We looked for the pressure at which the band gap of Zr4HfO10 (R-3m) comes to 4.002 eV, allowing a tolerance of 0.006 eV. Each run used r2SCAN+D3(BJ) in the unnamed code. The crystal structures were relaxed beforehand with PBEsol, a different method from the one used for the values here. Bear in mind that we can only look at 0, 4, 8 and 12 GPa, since those are the settings for which runs can be done here.

Starting from 0 GPa, the first result is 3.955 eV. The first run sat at one end of the available settings and its value came out too low. That leaves only the settings on one side, so the next run uses 8 GPa, which gives 4.043 eV. A straight line through the last two runs reaches the target at about 4.3 GPa. The nearest available setting is 4 GPa, which gives 4.001 eV. The search is finished: the result lies within the tolerance, reached in three runs.